Which of 10 crystals of space group Pm that contain sulfur has a minimum direct gap of 1.183 eV, within 0.020 eV? The minimum direct gap is calculated with r2SCAN in GPAW 26.7.0, one candidate at a time. The atomic positions and cell shapes come from an earlier relaxation with r2SCAN+D3(BJ).

To guide the search, we use the mean atomic mass of each candidate, which is already available:

```
candidate	mean atomic mass (u)
Sb4Se3S3	82.0
Mo2TeSe2S	84.9
MoSeS	69.0
Mo2SeS3	61.2
WSeS	98.3
W2Mo2Te5S3	107.8
Hf2TeSeS2	104.6
HfPtSe2S2	99.3
WMoSe3S	91.5
SnSeS	76.6
```

For crystals of space group Pm that contain sulfur, earlier results suggest that the minimum direct gap tends to be smaller when the mean atomic mass is higher. We let this guide the search.

We start with Mo2TeSe2S. The calculation gives 1.071 eV.

We are below the target, so we move to Sb4Se3S3, with a lower mean atomic mass of 82.0 u. Its result is 1.196 eV.

The result fits the target of 1.183 eV, so this is the crystal we wanted. In all, the search took two runs.